# Setting the band gap of MgZnO2 (Pm) by varying the share of Zn replaced by Cd

Which share of Zn replaced by Cd gives MgZnO2 (Pm) a band gap of 2.18 eV, within 0.06 eV? We address this with r2SCAN calculations in GPAW 26.7.0. Calculations are available only at 0, 33.3, 66.7 and 100 %.

At 100 %, the first calculation yields 1.07 eV. The first run used a setting at one end of the range and gave a value that is too low. Only settings on one side remain. The next run therefore uses 66.7 %, which gives 1.37 eV. The previous step helped but did not reach the target. We extend to 0 %, which gives 2.18 eV. This is within the tolerance, so no further run is needed.